Which share of In replaced by Al brings the maximum zone-centre vibration frequency of Mg5In2 (C2/m) to 298.46 cm⁻¹, within 1.00 cm⁻¹, was established by successive PET-MAD-S 1.6 calculations with UPET. Only the settings 25, 50, 75 and 100 % can be examined, as the runs are restricted to these values.

The search begins at 100 %, where the value is 323.80 cm⁻¹. With the first run placed at one end of the range of settings and its result too high, the remaining candidates all lay on one side, and the following run, at 50 %, gave 308.29 cm⁻¹. A straight line through the last two results reaches the target at about 18 %. The nearest available setting is 25 %, which gives 298.18 cm⁻¹. That result falls within the tolerance, which brought the search to an end.